The pressure is to be found at which Nb4P3C (Pmmm) has a lattice parameter b of 4.857 Å, within 0.007 Å. Calculations are done with PET-MAD-S 1.6 in UPET. No settings other than 0, 5, 10, 15 and 20 GPa are available for runs.

The search begins at 0 GPa, which gives 4.934 Å. So far the result is too high. It is known that pressure usually shortens the lattice parameters. The next setting was therefore 5 GPa, which gave 4.893 Å. A straight line through the last two runs reaches the target at about 9.4 GPa. The nearest available setting, 10 GPa, gives 4.856 Å. The target of 4.857 Å is met within the tolerance. The search is complete after three runs.